**The band gap across crystals of space group R3m and the search for a target value**

The task is to find, among 12 crystals of space group R3m, a crystal whose band gap is 2.790 eV, within 0.100 eV. Each candidate is calculated in turn with HSEsol as implemented in the unnamed plane-wave code. Relaxation of the crystal structures had been carried out earlier, with PBEsol.

Each candidate's mean atomic mass is available beforehand and is shown below.

```
candidate   mean atomic mass (u)
Zn3Be2SeS4                  42.1
BaSrTi2O6                   41.7
Mg2Zn2CdS5                  45.2
CaSbCN                      47.0
Ga8As4P3N                   60.3
Mg4Se3S                     45.8
CaPCN                       24.3
Mg2Zn3SeS4                  45.2
Tl4TeC2S                   125.2
Cu4PbP10                    51.4
CaAsCN                      35.3
MgZnO2                      30.4
```

Among crystals of space group R3m, a higher mean atomic mass has mostly gone together with a smaller band gap in earlier results, and the choice of candidates is guided by this.

A first calculation for BaSrTi2O6 yields 3.511 eV. With the result above the target, we continue with Cu4PbP10, whose mean atomic mass is higher at 51.4 u. It gives 0.926 eV. With the result below the target, we continue with Mg2Zn2CdS5, whose mean atomic mass is lower at 45.2 u. It gives 2.810 eV. The search thus ends with this crystal, which meets the target within the tolerance.